Exercise: the pressure that gives NiRuGe2 (P2_1) a chosen lattice parameter a

At what pressure is the lattice parameter a of NiRuGe2 (P2_1) equal to 4.688 Å, within 0.004 Å? We answer with PBE runs in CP2K. We may compute the crystal at 0, 4, 8 and 12 GPa and at no other setting.

We begin at 0 GPa and obtain 4.771 Å. So far the result is too high, and pressure usually shortens the lattice parameters. This points to 8 GPa, which gives 4.712 Å. A linear estimate gives about 11.3 GPa. The nearest setting that can be run is 12 GPa. It gives 4.685 Å. This matches 4.688 Å within the tolerance, which ends the search.